Among 8 films that contain indium, which one has a band gap close to 0.767 eV? We accept anything within 0.060 eV. Each run is a PBEsol calculation in VASP 6.6.1.

First, the known values. Earlier calculations give each candidate's mean nearest-neighbour distance, as listed here.

| candidate | crystal structure | film | mean nearest-neighbour distance (Å) |
|---|---|---|---|
| AlIn4Sb5(11-20) | R3m | 9.1 Å | 2.7699 |
| InSb(110) | Cmcm | 13.0 Å | 2.9523 |
| AlGa3InP5(11-20) | R3m | 3.9 Å | 2.3086 |
| LaInCd2(111) | – | 8 Å, Cd at the surface | 3.1607 |
| GaInAsP(11-20) | – | 8 Å, As at the surface | 2.4209 |
| GaInP2(110) | I-42d | 6.0 Å | 2.3790 |
| InBSbP(11-20) | P3m1 | 7.8 Å | 2.1467 |
| GaInAs2(100) | Pmn2_1 | 12.4 Å | 2.4847 |

Earlier results for films that contain indium show a trend. Those with a larger mean nearest-neighbour distance mostly have a smaller band gap. We use this to guide the choice.

Take GaInAs2(100) first. It gives 0.897 eV. That is too high. So we want a crystal whose mean nearest-neighbour distance is larger. We take AlIn4Sb5(11-20), with a mean nearest-neighbour distance of 2.7699 Å. It gives 0.725 eV. This is close enough to 0.767 eV. So this crystal is the one we wanted.